Using MACE-MPA-0 in MACE 0.3.16, runs at several settings of the thickness of a film with (001) faces are made until the mean nearest-neighbour distance of VW2Si6 (Immm) lies within 0.002 Å of 2.543 Å. Calculations are available only at 4.8, 9.5, 14.3 and 19 Å.

A first calculation at 14.3 Å gives 2.531 Å. The value is below the target. Since a single run gives no direction, a second run follows at 4.8 Å, with 2.498 Å.

The value moved away from the target. A run on the other side, at 19 Å, gives 2.542 Å. The result lies within the tolerance, so the search stops here.